The effective electron mass of crystals of four elements and the search for a match

Which of 10 crystals of four elements has an effective electron mass of 1.440 mₑ, within 0.020 mₑ? We calculate the effective electron mass for one candidate at a time, with LDA in CP2K. The band gap of every candidate is already known from earlier calculations. Here they are.

```
candidate,band gap (eV)
Bi4BrNO4 (C2/m),0.358
AlB5P3N3 (Amm2),0.407
Al2Ga2Sb3As (R3m),0.377
Ga2InAs2P (I-4m2),0.324
LaYH6O6 (P-6),3.846
ScIn2BN4 (P3m1),0.824
GePbAsP (R3m),0.356
AlInBN3 (P3m1),1.172
Zn4Pb4SeS7 (Cm),1.499
YScB2O6 (R-3),4.615
```

Earlier results for crystals of four elements show a pattern. Those with a larger band gap mostly have a larger effective electron mass. This guides the choice of the next candidate. The search begins with Ga2InAs2P. The calculation gives 0.026 mₑ. That is too low. So the next crystal should have a larger band gap. We pick YScB2O6, with 4.615 eV. It gives 1.441 mₑ. This crystal is the one that was sought, and the search stops.